### A target volume per atom among crystals that contain aluminium

One candidate at a time, PBEsol runs in Quantum ESPRESSO 7.5 look for a crystal among 11 crystals that contain aluminium with a volume per atom of 33.672 Å³, within 0.900 Å³. Each candidate's mean atomic mass is known beforehand and listed below.

| candidate | mean atomic mass (u) |
|---|---|
| AlN (zinc blende) | 20.5 |
| Al5Ir (R-3c) | 54.5 |
| NbAlCo (Amm2) | 59.6 |
| ScAlN2 (P4/mmm) | 25.0 |
| AlIn3As4 (P3m1) | 83.9 |
| La3AlP (Pm-3m) | 94.9 |
| LiMgAlF6 (P312) | 19.1 |
| AlAsO4 (P3_121) | 27.7 |
| AlB3N4 (Pm) | 14.4 |
| Al3B5N8 (Cm) | 15.4 |
| Al4GaSb5 (R3m) | 78.6 |

Since a higher mean atomic mass has mostly meant a larger volume per atom for crystals that contain aluminium in earlier results, the next candidate is picked by its mean atomic mass.

LiMgAlF6 comes first. Its volume per atom is 9.906 Å³. To go up, the next choice is La3AlP, whose mean atomic mass of 94.9 u is higher. It gives 33.438 Å³. The result for La3AlP, 33.438 Å³, lies close enough to 33.672 Å³. This took two runs.